# Searching films that contain antimony for a target ionisation energy

Search over 14 films that contain antimony for an ionisation energy of 4.728 eV, within 0.040 eV. One PBEsol calculation per candidate, run in VASP.

Each candidate's mean nearest-neighbour distance is already known from earlier calculations, as listed below.

```
candidate         crystal structure    film  mean nearest-neighbour distance (Å)
AlGa2SbAs2(010)                Imm2   8.3 Å                                 2.48
AlSb(11-20)                wurtzite  13.0 Å                                 2.65
In3SbP2(11-20)                 P3m1   8.6 Å                                 2.58
Ge2BiSbTe5(010)                  Cm  12.1 Å                                 2.81
Al2Ga3Sb5(11-20)                R3m   4.3 Å                                 2.61
Al3GaSb4(11-20)                 R3m   8.7 Å                                 2.65
ZnSb(010)                      Pbca   7.7 Å                                 2.57
Ga3Sb2As(010)                  Imm2  12.7 Å                                 2.52
Ba2AgSb(110)                Heusler   8.7 Å                                 3.48
BSbO4(100)                      I-4   4.8 Å                                 1.50
Al5SbAs2P2(010)                Imm2   8.1 Å                                 2.41
CaZn2SbAs(11-20)               P3m1   6.4 Å                                 2.61
AlGa2SbP2(11-20)               P3m1   6.0 Å                                 2.39
Al2B2SbAs3(010)                  Cm   9.3 Å                                 2.19
```

The choice of candidates follows a trend seen earlier for films that contain antimony. Those with a larger mean nearest-neighbour distance mostly have a lower ionisation energy.

Starting with BSbO4(100): 6.336 eV. Too high, so a crystal with a larger mean nearest-neighbour distance is next: Al5SbAs2P2(010) (mean nearest-neighbour distance 2.41 Å). It gives 4.937 eV. A straight line through the last two results puts the target at a mean nearest-neighbour distance of about 2.55 Å. Nearest remaining: ZnSb(010) (2.57 Å), which gives 4.484 eV. From the last two results on a straight line, the target lies at about 2.48 Å in mean nearest-neighbour distance. The run on AlGa2SbAs2(010) (2.48 Å) gives 4.802 eV. The result is too high. Moving to a larger mean nearest-neighbour distance, Ga3Sb2As(010) at 2.52 Å gives 4.558 eV. Outcome of the search: no match. By the guiding rule and the data, the wanted mean nearest-neighbour distance lies between 2.48 Å and 2.52 Å, and no untried candidate has a value between these two. Runs made: five runs. Closest value: 4.802 eV, for AlGa2SbAs2(010).